**Finding the strain along [001] under uniaxial stress at which Mg3Al2N4 (C2/c) reaches a target density**

The question is at which strain along [001] under uniaxial stress the density of Mg3Al2N4 (C2/c) reaches 3.04 g/cm³, within 0.01 g/cm³. This can be answered with calculations using PBE in GPAW. Runs can be set up at -3, -1.5, 0, +1.5 and +3 %, but not at any setting other than these.

The first calculation is at +3 % and yields 3.00 g/cm³.
Here it helps to recall that stretching a crystal usually lowers its density. The value is currently too low, so the next run uses 0 % and gives 3.04 g/cm³.
That counts as a match for the target, and the search is finished after two runs.